## Crystals of space group P-4m2 that contain phosphorus: search by elastic constant C44

This section searches 12 crystals of space group P-4m2 that contain phosphorus for an elastic constant C44 of 36 GPa within 2 GPa, calculating one candidate after another with PET-MAD-S 1.6 in UPET 0.3.1. The table lists the volume per atom of each candidate as obtained in earlier calculations.

| candidate | volume per atom (Å³) |
|---|---|
| In4Sb3P | 32.4 |
| Cd2PbP2 | 23.3 |
| Al2AsP | 21.7 |
| GaInP2 | 22.9 |
| Ga2AsP | 21.5 |
| Zn2HgSn3P6 | 23.6 |
| In2AsP | 27.0 |
| Ga2PN | 15.5 |
| Zn2PbP2 | 19.8 |
| InBAsP | 18.9 |
| Al4AsP3 | 21.1 |
| Al2SbP | 24.7 |

For crystals of space group P-4m2 that contain phosphorus, earlier results indicate that the elastic constant C44 is mostly lower where the volume per atom is larger. The search uses this as a guide.

InBAsP is calculated first. Its elastic constant C44 is 57 GPa. The result exceeds the target. The next candidate has a larger volume per atom: GaInP2 (22.9 Å³), giving 52 GPa. Too high. Next: In2AsP, with a larger volume per atom (27.0 Å³). Result: 37 GPa. With this result the crystal matches the target of 36 GPa within the tolerance, and the search stops.